## Searching among crystals that contain tellurium for a given band gap

We now seek, among 10 crystals that contain tellurium, a crystal with a band gap of 0.519 eV, allowing 0.080 eV. The band gap is obtained with HSE06 in VASP 6.6.1 for one candidate after another. The mean atomic mass is already known for all candidates. It is listed in the following table.

```
candidate     structure  mean atomic mass (u)
Sr2TeS             R-3m                 83.72
GaCuTe2           I-42d                 97.12
Li2SnTe3             Cc                 85.90
MgGaInTe4           I-4                102.75
AlCuTe2           I-42d                 86.43
Mg4TeS3              Cm                 40.12
Cu2HgSnTe4         Aem2                119.60
Mg2TeS               Cm                 52.07
Ag2HgSiTeSe3         Cm                101.12
ZnTe           wurtzite                 96.49
```

Among crystals that contain tellurium, a higher mean atomic mass has mostly gone together with a smaller band gap in earlier results, and the search makes use of this. Starting with AlCuTe2, we find a band gap of 2.196 eV. To bring the value down, we move to a higher mean atomic mass and take Cu2HgSnTe4, at 119.60 u. The calculation gives 0.469 eV. This crystal satisfies the search, which ends here after two runs.